I ask at which share of Pt replaced by Cu the volume per atom of Pt (fcc) reaches 13.9 Å³, within 0.2 Å³, and answer this with PBE calculations in VASP. The settings available to me were 0, 25, 50, 75 and 100 %, and I have no results in between.

I begin at 100 %, where I find 12.0 Å³. My first result, obtained at one limit of the settings, was below the target. With only one direction left to explore, I ran 50 % next and obtained 13.9 Å³. The result agrees with 13.9 Å³ within the tolerance, which concluded the search. In total I made two runs.